At which biaxial strain in the (0001) plane does the minimum direct gap of CdCl2 (R-3m) come to 3.395 eV, within 0.002 eV? This is answered with calculations in ABINIT, using LDA. All structures had already been relaxed with r2SCAN+D3(BJ). This is a different method from the one used for the values. Runs can be carried out at -1.5, -0.75, 0, +0.75 and +1.5 % and at no other settings.

We begin with a run at 0 %. This gives 3.356 eV. This value is too low. One run does not show which way to go. A second run is therefore made at +0.75 %. It gives 3.266 eV. That step led away from the target. The next setting, -0.75 %, lies on the other side. It yields 3.388 eV. The last step moved toward the target but fell short. So the next setting is -1.5 %, further along. The result is 3.399 eV. The settings -1.5 % and -0.75 % are neighbours. The target of 3.395 eV lies between their results. Neither result is within the tolerance. The closer one comes from -1.5 %, with 3.399 eV. A straight line between the two results reaches the target at about -1.23 %.